**Search over strain along [010] under uniaxial stress for a chosen mean nearest-neighbour distance of Al3GaIn2P6 (Cm)**

This search looks for the strain along [010] under uniaxial stress at which the mean nearest-neighbour distance of Al3GaIn2P6 (Cm) equals 2.3914 Å within 0.0005 Å. Each run is a PBEsol calculation in VASP. Runs are possible at -2, -1, 0, +1 and +2 %, and at no settings outside this list.

I start at −1 %, which gives 2.3837 Å.

So far the result has been too low. Stretching a crystal usually moves its atoms apart, which is why I chose +1 % for the next run. The result was 2.3898 Å.

Still short of the target, I go further in the same direction, to +2 %, which gives 2.3911 Å.

That is within the tolerance, so the search stops here.